A search was made for the share of B replaced by Al that brought the volume per atom of B2AsP (P-4m2) to 16.882 Å³, within 0.900 Å³, using calculations with PET-OMat-S in UPET. Only the settings 0, 25, 75 and 100 % were accessible to the calculations.

The first run, at 75 %, gave 19.503 Å³. The result exceeded the target. With only one run, the direction of change was not yet known, so a further run was made at 25 %, which gave 14.986 Å³. Between the neighbouring settings 25 % and 75 % the value passed the target of 16.882 Å³, yet both results remained outside the tolerance. Setting 25 % gave the closest value, 14.986 Å³, and a straight line through the two results reached the target near 46 %.